Exercise: a search through crystals that contain magnesium for a chosen minimum direct gap

In this exercise, we search 13 crystals that contain magnesium for one with a minimum direct gap of 2.6 eV, to within 0.1 eV. Each candidate is calculated separately with r2SCAN in VASP 6.6.1. For the geometry, we used structures that had already been relaxed with PBEsol.

The table below lists the mean atomic mass of each candidate, which is already known.

| candidate | structure | mean atomic mass (u) |
|---|---|---|
| Sr2MgB2Se6 | C2/m | 63.2 |
| Mg3Zn2O5 | Immm | 28.4 |
| MgCdSeS | Pmm2 | 61.9 |
| CaMg2Bi2 | P-3m1 | 101.3 |
| Mg6TeSe2S3 | Cm | 44.0 |
| Mg3TeSeS | P3m1 | 51.9 |
| MgSc2SnO6 | P-6m2 | 32.9 |
| Mg3SeS2 | Immm | 36.0 |
| MgCdSn2P4 | I-4 | 62.3 |
| MgCd2Se3 | Immm | 81.0 |
| Mg2SiGeN4 | Pc | 25.7 |
| Mg3ZnO4 | Pmm2 | 25.3 |
| Cs4MgAs2Cl12 | R-3m | 59.5 |

To choose the next candidate, we use a trend seen in earlier results for crystals that contain magnesium: those with a higher mean atomic mass mostly have a smaller minimum direct gap.

The first candidate is CaMg2Bi2, and its minimum direct gap comes out as 1.2 eV.

We need a higher result, which points to a lower mean atomic mass. Sr2MgB2Se6, with 63.2 u, gives 1.5 eV.

Since we are below the target, we move to a lower mean atomic mass and try Mg6TeSe2S3, with a mean atomic mass of 44.0 u. This gives 2.7 eV.

The result is within the tolerance, and this crystal is the one the search was after.